We look for the biaxial strain in the (0001) plane that brings the volume per atom of InHgPt (P3m1) to 22.49 Å³. A deviation of 0.01 Å³ is allowed. The method is CHGNet 0.3.0, in the chgnet package. The available settings are -3.6, -2.4, -1.2 and 0 %, and no others.

We begin at 0 % and get 22.75 Å³. The value so far is too high. We know that stretching a crystal usually gives it more volume. So the next setting is -2.4 %. It gives 22.59 Å³. The last two runs give a straight line. It reaches the target at about -3.9 %. We run at -3.6 %, the nearest setting, and get 22.48 Å³. This is within the tolerance of the target value. We stop here after three runs.